The task is to find which of 15 crystals that contain arsenic has a band gap of 0.71 eV, within 0.07 eV. The band gap is calculated for one candidate at a time, with PBEsol0 in VASP 6.6.1. These calculations start from structures relaxed with PBEsol.

The following table gives the mean atomic mass of each candidate, known beforehand.

```
candidate           mean atomic mass (u)
Na2Mg2SbAs (Pccm)                   48.5
Al3GaAsP3 (Amm2)                    39.8
Al2In6Sb7As (Cm)                   104.4
Ga7As2P3N2 (Cm)                     54.2
Al3SbAsP (Imm2)                     51.4
In4Sb3As (P-4m2)                   112.4
Ga3SbAs2 (I-4m2)                    80.1
Ge3As4 (P31c)                       73.9
Si3GeAs4SeO (P1)                    55.2
Ga5SbAs2P2 (I-4m2)                  68.2
Ga3Sb2As (I-4m2)                    87.9
Al2Ga2AsP3 (Amm2)                   45.2
Al3AsPN (P3m1)                      33.5
ScGaAsP (R3m)                       55.1
Al4SbAs2P (P-42m)                   51.3
```

For crystals that contain arsenic, earlier results link mean atomic mass and band gap. A higher value of one mostly comes with a lower value of the other. The choice of candidates follows this.

The first run is for Al4SbAs2P. It gives 1.87 eV. The target is lower than this. A higher mean atomic mass is needed. Ga3Sb2As, with 87.9 u, yields 1.25 eV. Too high a value calls for a higher mean atomic mass. The next candidate is Al2In6Sb7As, at 104.4 u. The result is 1.37 eV. The result for Al2In6Sb7As departs from the expected trend. The mean atomic mass does not account for everything. Further candidates follow. Since the result was too high, the search moved to In4Sb3As, a crystal with a higher mean atomic mass of 112.4 u. Its value was 0.75 eV. The target of 0.71 eV is reached within the tolerance. This crystal is the answer, found after four runs.